In this exercise I search 8 crystals of space group I-4m2 for a minimum direct gap of 0.84 eV, within 0.06 eV, calculating one candidate at a time with PW91 in Quantum ESPRESSO. I took crystal structures that had already been relaxed with PBE.

For each candidate I already have the mean atomic mass, shown in the table below.

| candidate | mean atomic mass (u) |
|---|---|
| Zn5TeSe2S2 | 67.7 |
| Zn3TeS2 | 64.6 |
| CdPb4Se5 | 133.6 |
| Zn4CdSe5 | 76.9 |
| Ga3As2P | 65.0 |
| Cd5TeSe2S2 | 91.2 |
| Mg4CdSe5 | 60.4 |
| Mg5TeSe2S2 | 47.1 |

Earlier results for crystals of space group I-4m2 show that those with a higher mean atomic mass mostly have a smaller minimum direct gap. I use this to choose the next candidate.

My first calculation is for Zn3TeS2, which gives 1.03 eV.

This is too high, so I take a crystal with a higher mean atomic mass next: Zn4CdSe5, whose mean atomic mass is 76.9 u. It gives 0.87 eV.

With this result I have found the crystal I was looking for.